### The share of S replaced by Se at which PbSnS2 (Pmm2) reaches a given lattice parameter b

To find the share of S replaced by Se at which PbSnS2 (Pmm2) has a lattice parameter b of 5.9273 Å (within 0.0100 Å), calculations were run with PET-OMAD-S using UPET 0.3.1. Calculations exist at 0, 25, 50, 75 and 100 %. Settings in between were not run.

The first setting tried is 0 %, and the result is 5.8216 Å. The first run used a setting at one end of the available range, and its value came out too low. Only settings on one side of it remain, so the next run uses 50 %. It gives 5.9229 Å. Since this falls within the tolerance, the search is complete.